# Searching among single layers for a crystal with a prescribed effective electron mass

In this protocol the effective electron mass of 8 single layers is calculated one crystal after the other with PBEsol in the unnamed code until one of them reaches 1.111 mₑ within 0.040 mₑ.

The starting point is the minimum direct gap of the candidates, taken from earlier calculations and given in the following table.

```
candidate,minimum direct gap (eV)
Sn2SbPCl2,0.789
Sb6Te4Se4S,0.915
Sn2AsPCl2,1.524
LiNbCl6,2.215
Sn2BiPCl2,0.378
RbNbCl6,2.159
As6Te4Se4S,0.939
ScBiSb2Se6,1.367
```

The choice of candidate follows a trend seen in earlier results for single layers: where the minimum direct gap is larger, the effective electron mass is mostly larger as well.

We begin with Sb6Te4Se4S, and the calculation gives 0.106 mₑ.

Because the last result is too low, we move to Sn2AsPCl2, whose minimum direct gap of 1.524 eV is larger. The calculation yields 0.114 mₑ.

To raise the value toward the target, a crystal with a larger minimum direct gap is chosen next: LiNbCl6, at 2.215 eV, which gives 2.062 mₑ.

Since the result lies above the target, we turn to a crystal with a smaller minimum direct gap, namely RbNbCl6 at 2.159 eV. It gives 1.134 mₑ.

This crystal thus meets the target within the tolerance, which concludes the search after four runs.